Which of 11 crystals of three elements has a density of 8.1 g/cm³, within 0.2 g/cm³? The density is calculated with PBEsol in VASP, one candidate at a time. The candidates and their known mean atomic masses are as follows.

```
candidate   structure  mean atomic mass (u)
HfNb3Se8         Cmmm                  90.7
ZrSn3O8            P2                  47.9
VGe2B            P3m1                  51.8
WMoSi4           Pmmn                  65.4
Nb3VN4           R-3m                  48.2
AgPd2Sn       Heusler                 109.9
AsNO       I2_12_12_1                  35.0
VGaC2             R3m                  36.2
HfMoO4             Pc                  56.4
AgHg4Pd4       I4/mmm                 148.4
HfGe3O8            Pm                  43.7
```

Previous results for crystals of three elements suggest a link: a higher mean atomic mass mostly comes with a higher density. The choice of candidates follows this.

ZrSn3O8 is calculated first. The result is 6.6 g/cm³. The result is below the target. A crystal with a higher mean atomic mass is next, WMoSi4 at 65.4 u, and it gives 8.1 g/cm³. This crystal is the one that was looked for, and the search ends after two runs.